# Choosing the strain along [001] under uniaxial stress that gives TiTa3VC5 (I4mm) a wanted volume per atom

Here the task is to find which strain along [001] under uniaxial stress gives TiTa3VC5 (I4mm) a volume per atom of 10.69 Å³, within 0.01 Å³, and MACE-MPA-0 calculations in MACE 0.3.16 do the work. Now, runs can be done at 0, +0.75, +1.5 and +2.25 %, but not at any other setting.

First we try 0 %. That gives 10.62 Å³. What we have so far is too low. Physics helps here: stretching a crystal usually gives it more volume. Following that, the next setting is +1.5 %, and it gives 10.72 Å³. Following a straight line through the last two results lands us near +1.05 %. Running at the closest setting, +0.75 %, we get 10.67 Å³. What we end up with is a target, 10.69 Å³, caught between +0.75 % and +1.5 %, two adjacent settings whose results both miss it by more than the tolerance. Of the two, +0.75 % comes closer, giving 10.67 Å³, and a linear estimate between them places the target at about +1.05 %.